Which of 9 crystals of space group P4mm that contain oxygen has a density of 7.5 g/cm³, within 0.1 g/cm³? The density is calculated for one candidate at a time, with r2SCAN in VASP 6.6.1.

The table below lists the candidates together with their mean atomic mass, which is already known.

```
candidate,mean atomic mass (u)
Sr2Cu2SeOF2,54
LaInCu2Te2O2,84
Ti2SiPbO6,43
Ti2SnPbO6,52
Ba3ZrTi2O9,50
VPbO3,61
SrCaZr2O6,41
K2TaNbO6,45
Ti2GePbO6,47
```

Earlier results for crystals of space group P4mm that contain oxygen show that those with a higher mean atomic mass mostly have a higher density. This guides the choice of the next candidate. We begin with Ti2SnPbO6, which gives 6.5 g/cm³. This is too low, so a crystal with a higher mean atomic mass is chosen next: VPbO3, with a mean atomic mass of 61 u. It gives 7.5 g/cm³. Since this is within the tolerance, this crystal is the one that was looked for.